## Finding the biaxial strain in the (11-20) plane that sets the mean nearest-neighbour distance of NbVCN (P3m1)

We look for the biaxial strain in the (11-20) plane at which NbVCN (P3m1) has a mean nearest-neighbour distance of 2.091 Å, within 0.002 Å. The runs use PBE in Quantum ESPRESSO. We can only run the calculations at -1.5, 0, +1.5 and +3 %.

At 0 %, the first run gives 2.121 Å. The current value is too high, and stretching a crystal usually moves its atoms apart. We therefore try -1.5 % and get 2.092 Å. The value is close enough. The search ends after two runs.